Searching crystals of the CsCl type that contain copper for a target maximum zone-centre phonon frequency without LO shift

The question here is which of 15 crystals of the CsCl type that contain copper has a maximum zone-centre phonon frequency without LO shift of 111.5 cm⁻¹, to within 5.0 cm⁻¹. We calculate the maximum zone-centre phonon frequency without LO shift for one candidate at a time with PET-OMat-S in UPET.

The mean nearest-neighbour distance of each candidate is already known from earlier calculations and is listed below.

| candidate | mean nearest-neighbour distance (Å) |
|---|---|
| CuIr | 2.58 |
| ZnCu | 2.56 |
| InCu | 2.84 |
| NbCu | 2.71 |
| ZrCu | 2.83 |
| MgCu | 2.72 |
| EuCu | 3.15 |
| CuPd | 2.61 |
| CdCu | 2.77 |
| TaCu | 2.70 |
| CoCu | 2.45 |
| CuAg | 2.68 |
| CuRh | 2.57 |
| ScCu | 2.81 |
| VCu | 2.57 |

For crystals of the CsCl type that contain copper, previous results suggest that the maximum zone-centre phonon frequency without LO shift is usually lower when the mean nearest-neighbour distance is larger. This steers the search.

For CuPd, the first candidate, the calculated maximum zone-centre phonon frequency without LO shift is 208.9 cm⁻¹.

Since the value is too high, a crystal with a larger mean nearest-neighbour distance comes next. That is InCu, at 2.84 Å, and it yields 118.0 cm⁻¹.

This is above the target, so we move to a crystal with a larger mean nearest-neighbour distance, namely EuCu (3.15 Å), which gives 113.7 cm⁻¹.

The result meets the target of 111.5 cm⁻¹, so this is the crystal we wanted.